# Which of the films that contain niobium has the wanted net spin moment per atom

The task is to find, among 11 films that contain niobium, one whose net spin moment per atom is 0.47 μB to within 0.02 μB. Each candidate is calculated separately with r2SCAN in VASP 6.6.1. All crystal structures had first been relaxed with PBEsol, and the calculations start from these.

For each candidate the density of states near the Fermi level is already known from earlier calculations:

| candidate | crystal structure | film | DOS within 0.2 eV of the Fermi level (states/eV per atom) |
|---|---|---|---|
| NbMnIr2(101) | – | 9 Å, Mn at the surface | 0.78 |
| NbCrSi4(0001) | – | 9 Å, Cr at the surface | 0.58 |
| Nb3MoN4(10-10) | – | 10 Å, Mo at the surface | 0.25 |
| NbCrAlC(11-20) | P-6m2 | 6.0 Å | 0.54 |
| NbVO4(010) | Pmma | 7.8 Å | 0.34 |
| Nb3V2Rh5(101) | – | 11 Å, V at the surface | 0.77 |
| NbVIr2(101) | – | 9 Å, V at the surface | 0.79 |
| NbMnP(010) | Pnma | 3.6 Å | 0.65 |
| Ti3Nb3Se2O10(100) | – | 10 Å, Se at the surface | 0.36 |
| TiNbO4(010) | Pnc2 | 4.7 Å | 0.29 |
| NbVN2(100) | Imm2 | 7.1 Å | 0.17 |

Earlier results for films that contain niobium show that those with a higher density of states near the Fermi level mostly have a larger net spin moment per atom. This guides the choice.

We begin with Ti3Nb3Se2O10(100). Its net spin moment per atom comes out as 0.14 μB.

The value falls short of the target, which points to a crystal with a higher density of states near the Fermi level. NbMnP(010) has 0.65 states/eV per atom, and its calculation gives 0.61 μB.

The linear estimate from the last two results is a density of states near the Fermi level of about 0.56 states/eV per atom. Of the crystals left, NbCrSi4(0001), at 0.58 states/eV per atom, is nearest, and it gives 0.47 μB.

Its value matches the target of 0.47 μB within the tolerance, and the search stops after three runs.